## Band gap of GaN (wurtzite) versus strain along [0001] under uniaxial stress: search for a target value

For GaN (wurtzite), the strain along [0001] under uniaxial stress giving a band gap of 1.961 eV (within 0.002 eV) is determined by PBEsol calculations in VASP 6.6.1. Only the settings -2, -1, 0, +1 and +2 % are accessible to the calculations.

A first run at 0 % gives 1.901 eV. This is too low, and one run does not show which way to go. A second run at +2 % gives 1.720 eV.

A linear estimate from the last two runs gives about -0.7 %. The closest setting available is -1 %, which yields 1.956 eV. The change went the right way but fell short, so the next run is at -2 %, giving 1.960 eV. With the target of 1.961 eV met within tolerance, no further run is needed. The search took four runs.